Search over pressure for a target volume per atom of Li2ScRhO4 (P-3m1)

Runs with PBEsol in VASP 6.6.1 were carried out on Li2ScRhO4 (P-3m1) to find the pressure that gives a volume per atom of 11.76 Å³, within 0.03 Å³. Runs are possible at 0, 2.5, 5 and 7.5 GPa and at no other settings.

A first run was made at 0 GPa, giving 12.00 Å³. Because pressure lowers the volume per atom, a value that is too high indicates on which side the next setting should lie. The run is therefore made with 5 GPa. It gives 11.58 Å³. The linear estimate based on the last two runs is about 2.9 GPa. Since 2.5 GPa is the nearest available setting, it was chosen, giving 11.78 Å³. The value is accepted, since it falls within the tolerance of the target. The search ends after three runs.